We ask at which biaxial strain in the (001) plane the strain normal to the plane of NbMo3SeS7 (Pm) reaches -0.5 %, within 0.1 %, and answer this with calculations using rev-vdW-DF2 in VASP 6.6.1. We restrict the runs to -3, -1.5, +1.5 and +3 %, and no intermediate settings are computed.

The first run, at -1.5 %, gives 0.6 %.

The current result is too high, and a crystal that is stretched in a plane usually gets thinner across it. The next run therefore uses +1.5 % and yields -0.5 %.

The value now falls within the tolerance, which ends the search after two runs.